Which of 10 crystals of three elements has an effective hole mass of 0.14 mₑ, within 0.02 mₑ? This is found by calculations with PBE+D3(BJ) in VASP, one candidate at a time. Earlier calculations give the following values of minimum direct gap for the candidates.

| candidate | minimum direct gap (eV) |
|---|---|
| Ga2TeSe (P6_3mc) | 0.34 |
| LiBiO2 (P4mm) | 1.67 |
| Al2TeSe (P-6m2) | 1.22 |
| GaIn3Se4 (Cm) | 0.31 |
| WMoO4 (Cm) | 1.37 |
| In4Se3S (P-6m2) | 0.33 |
| Zn2PI (R3m) | 0.86 |
| GaInS2 (Pm) | 1.05 |
| Bi5Sb3Se12 (Pm) | 0.90 |
| Ga3Te2Se (C2/m) | 0.77 |

The choice is guided by earlier results for crystals of three elements. In these, a larger minimum direct gap mostly went with a larger effective hole mass.

The first candidate is Bi5Sb3Se12. Its effective hole mass comes out as 2.39 mₑ. The value is too high. The next candidate, GaIn3Se4, has a smaller minimum direct gap (0.31 eV). For it, 0.11 mₑ is obtained. From a straight line through the last two results, about 0.32 eV is expected for the minimum direct gap. In4Se3S is nearest among those left, with 0.33 eV. It gives 0.12 mₑ. The target of 0.14 mₑ is met by this crystal. The search stops here.